### Screening of films that contain sulfur for a specified ionisation energy

Among 11 films that contain sulfur, a crystal with an ionisation energy of 4.655 eV, within 0.060 eV, was sought by calculating the ionisation energy of one candidate after another with PBE+D3 in CP2K. Before the calculations, the structures were relaxed with PBEsol.

The band gap of each candidate is known from earlier calculations and is listed in the following table.

```
candidate,crystal structure,film,band gap (eV)
Mg2ZnS3(11-20),P-3m1,5.4 Å,0.2
KCu3S2(100),C2/m,13.2 Å,0.3
ZnS(11-20),R3m,7.6 Å,2.8
Hg2SeS(11-20),P3m1,6.4 Å,1.3
CdSO4(100),Pmn2_1,13.0 Å,3.0
Na3PS4(001),I-43m,13.8 Å,2.4
ZnHg2Te2S(010),Imm2,8.8 Å,0.6
Zn3Cd2Te2S3(11-20),R3m,8.2 Å,1.6
KHS(110),P2_1/m,9.5 Å,3.2
Li2Ga2Se3S(010),Cm,5.9 Å,1.5
Zn2SeS(11-20),P3m1,7.8 Å,2.5
```

For films that contain sulfur, earlier calculations indicate that the ionisation energy is mostly higher where the band gap is larger. The search made use of this.

A calculation for Li2Ga2Se3S(010), the first candidate, yields 5.799 eV. The result lies above the target, and the search moves to a smaller band gap. For KCu3S2(100) (0.3 eV) the calculation yields 3.349 eV. From the last two results, a linear estimate points to a band gap of about 0.9 eV. Among the crystals not yet calculated, ZnHg2Te2S(010) lies nearest, at 0.6 eV, and gives 4.625 eV. This crystal is therefore the one that was sought, and the search ended there.